### Search over share of Pd replaced by Pt for a given mean nearest-neighbour distance of PdSeS (P2_1/c)

This search determines the share of Pd replaced by Pt that gives PdSeS (P2_1/c) a mean nearest-neighbour distance of 2.2775 Å within 0.0007 Å. Each run is a PBEsol calculation in VASP. Only the following settings can be computed: 0, 25, 50, 75 and 100 %.

At 25 %, the first calculation gives 2.2804 Å. Since the result is too high and the direction of change is unknown from one point, a run at 75 % is added. It yields 2.2875 Å. A linear estimate based on the last two runs gives roughly 5 %. The next run uses 0 %, nearest to that, and yields 2.2779 Å. With this result the target of 2.2775 Å is met within the tolerance, after three runs in total.